## LuScSi2O7 (C2): finding the pressure that gives the wanted lattice parameter a

For LuScSi2O7 (C2), which pressure gives a lattice parameter a of 6.615 Å? A result within 0.003 Å counts. We find out with PBEsol in GPAW. Only a fixed set of settings can be run: 0, 2, 4 and 8 GPa.

We start at 0 GPa. The result is 6.631 Å.
With the value too high, we look to what we know: pressure usually shortens the lattice parameters. This points to 2 GPa, which gives 6.614 Å.
This is close enough to the target of 6.615 Å, and we stop after two runs.
For exactly 6.615 Å, we would need about 1.88 GPa, by interpolation between the runs.